Among 16 crystals of space group Fm-3m, the aim was to find one with a formation energy of -2.7032 eV/atom, within 0.0800 eV/atom. Each candidate was calculated separately with SevenNet-0 in SevenNet.

The known mean atomic mass of the candidates is listed in the next table.

```json
[
  {"candidate": "Ba2TaAlO6", "mean atomic mass (u)": 58},
  {"candidate": "AuBi3", "mean atomic mass (u)": 206},
  {"candidate": "Ba2ScRuO6", "mean atomic mass (u)": 52},
  {"candidate": "CsGaCl3", "mean atomic mass (u)": 62},
  {"candidate": "K3PBr6", "mean atomic mass (u)": 63},
  {"candidate": "Rb2YAuCl6", "mean atomic mass (u)": 67},
  {"candidate": "Sr2ZrSnO6", "mean atomic mass (u)": 48},
  {"candidate": "Cs2YAuCl6", "mean atomic mass (u)": 76},
  {"candidate": "ZrRuPb2O6", "mean atomic mass (u)": 70},
  {"candidate": "Ba2CeRuO6", "mean atomic mass (u)": 61},
  {"candidate": "Na3InF6", "mean atomic mass (u)": 30},
  {"candidate": "Mg2ZrHfO6", "mean atomic mass (u)": 41},
  {"candidate": "K2YAuCl6", "mean atomic mass (u)": 58},
  {"candidate": "SrTi2SnO6", "mean atomic mass (u)": 40},
  {"candidate": "BaCaZr2O6", "mean atomic mass (u)": 46},
  {"candidate": "Sr2ZrTiO6", "mean atomic mass (u)": 41}
]
```

For crystals of space group Fm-3m, earlier results had shown that a higher mean atomic mass mostly went with a higher formation energy. The next candidate was chosen with this in mind.

First, Sr2ZrTiO6 was calculated, giving a formation energy of -3.2016 eV/atom.

This was too low, so a crystal with a higher mean atomic mass was chosen next: K3PBr6, whose mean atomic mass was 63 u. It gave -1.1816 eV/atom.

A linear estimate from the last two results placed the target at a mean atomic mass of about 46 u. The nearest candidate left was BaCaZr2O6 (46 u), which gave -3.1758 eV/atom.

Since the result was below the target, I moved to a higher mean atomic mass and took CsGaCl3 (62 u). This gave -1.5054 eV/atom.

The last two results, joined by a straight line, pointed to a mean atomic mass of about 51 u. The next candidate was therefore Ba2ScRuO6, with 52 u, and it gave -2.4918 eV/atom.

The value was too high. The next candidate therefore had a lower mean atomic mass: Sr2ZrSnO6, with 48 u, which gave -2.7491 eV/atom.

Since this was close enough to -2.7032 eV/atom, this crystal was the one looked for and the search ended after six runs.